## Volume per atom of ZrHfO4 (Pc) versus biaxial strain in the (001) plane: search for a target value

The aim is to find the biaxial strain in the (001) plane at which the volume per atom of ZrHfO4 (Pc) reaches 11.060 Å³, within 0.020 Å³. Calculations with r2SCAN in VASP 6.6.1 are used. Only the settings -2.4, -1.6, -0.8 and 0 % are accessible to the calculations.

The run at -2.4 % comes first and gives 10.833 Å³.

The value so far is too low. Since stretching a crystal usually gives it more volume, the next setting is -0.8 %, which gives 11.070 Å³.

This satisfies the target within tolerance, and the search ends.

Exactly 11.060 Å³ corresponds, by interpolation, to about -0.868 %.